We ask at which pressure the maximum zone-centre phonon frequency without LO shift of SiGe (Cm) reaches 522.1 cm⁻¹, within 0.6 cm⁻¹. Tersoff calculations in LAMMPS answer this. Calculations are available only at 0, 0.5, 1 and 1.5 GPa.

A first run at 1 GPa yields 518.6 cm⁻¹.

This is too low. One run does not show which way to go. A second run at 0 GPa gives 510.7 cm⁻¹.

A linear estimate from the last two runs gives about 1.44 GPa. We run at 1.5 GPa, the closest setting, and obtain 522.5 cm⁻¹.

The target is reached within the tolerance. In total, three runs were made.

Below, the runs appear in the order in which they were carried out.

```
pressure (GPa)  max. phonon at Γ, no LO shift (cm⁻¹)
1                                              518.6
0                                              510.7
1.5                                            522.5
```